We have 11 crystals that contain titanium, and we want the one whose elastic constant C44 comes to 159.1 GPa, give or take 4.0 GPa. Each candidate gets its own PET-OMAD-S calculation in UPET. Earlier calculations give us the formation energy of every candidate, as listed here:

| candidate | formation energy (eV/atom) |
|---|---|
| TiTaCu2 (Heusler) | 0.0868 |
| Ti3SiC2 (P6_3/mmc) | -0.9301 |
| Hf3TiB8 (P6/mmm) | -1.0522 |
| Ti2Ta3Si2C3 (R3m) | -0.6906 |
| Ti6ZnSn (P-6m2) | -0.2148 |
| TiSn5N8 (F-43m) | -0.1631 |
| TiGa3 (I4/mmm) | -0.4308 |
| HfTi7S8 (P-6m2) | -1.6500 |
| ZrTiGe2 (P-6m2) | -0.6761 |
| TiAlPd2 (Heusler) | -0.7749 |
| Ti3PbB (Pm-3m) | -0.4068 |

To choose the next candidate, we lean on earlier results for crystals that contain titanium, which show that those with a higher formation energy mostly have a lower elastic constant C44.

1. First up is TiGa3, with an elastic constant C44 of 67.0 GPa.
2. As the result falls short of the target, Hf3TiB8, with a lower formation energy of -1.0522 eV/atom, is calculated next and gives 224.2 GPa.
3. From the last two results, a straight line says we need a formation energy of roughly -0.7949 eV/atom. Among the remaining crystals, TiAlPd2 is nearest with -0.7749 eV/atom. Its result is 68.1 GPa.
4. The linear estimate from the last two results is a formation energy of about -0.9366 eV/atom. We take Ti3SiC2 (-0.9301 eV/atom), the closest one left, and get 161.3 GPa.

This is the one, so we stop the search here.